**Finding the pressure that gives SiH9C3Cl (P2_1/m) its target refractive index at 589 nm with excitons**

The question for SiH9C3Cl (P2_1/m) is at which pressure its refractive index at 589 nm with excitons reaches 1.78, within 0.01. We are answering it with HSE06+BSE calculations in VASP 6.6.1. All geometries come from an earlier relaxation with HSE06+D3. Runs are only possible at 0, 2, 4 and 8 GPa.

The first run, at 0 GPa, gives 1.65. A value that is too low from the very end of the range narrows things down to one side. Our next run therefore used 2 GPa, and it returned 1.73.

A straight line through the last two runs reaches the target at about 3.2 GPa. The nearest setting we can use is 4 GPa, which gives 1.78. This is close enough to the target of 1.78, and we stop after three runs.

Here are all the runs so far, in the order they were made.

```
pressure (GPa)  refractive index at 589 nm, with excitons
0                                                    1.65
2                                                    1.73
4                                                    1.78
```